Minimum direct gap of SiSn (wurtzite) as a function of biaxial strain in the (0001) plane

The aim is the biaxial strain in the (0001) plane at which SiSn (wurtzite) has a minimum direct gap of 1.11 eV, within 0.02 eV. Runs with PBE0 in PySCF are used to find it. Geometries were taken from a prior relaxation with r2SCAN. Runs are available only at 0, +0.75, +1.5 and +2.25 %.

The search starts at 0 %, which gives 1.51 eV. With the extreme setting, the first result was too high. The search therefore continued on the one remaining side with +0.75 %, which gave 1.37 eV.

A linear estimate from the last two results puts the target near +2.14 %. The closest setting is +2.25 %, which gives 1.11 eV. With 1.11 eV at +2.25 %, the target of 1.11 eV is met after three runs.